The strain along [001] under uniaxial stress is sought at which FeCo3 (Cmmm) has a mean nearest-neighbour distance of 2.504 Å, within 0.001 Å, using calculations with EAM in LAMMPS. Calculations are available only at 0, +0.75, +1.5 and +2.25 %.

The first run, at +2.25 %, gives 2.498 Å. The value from the first run, made at an extreme setting, lies below the target. With the search thus confined to one side, +0.75 % follows and gives 2.509 Å. A linear estimate from the last two runs puts the target near +1.43 %. The closest setting available is +1.5 %, which gives 2.504 Å. This is close enough to the target, and three runs suffice.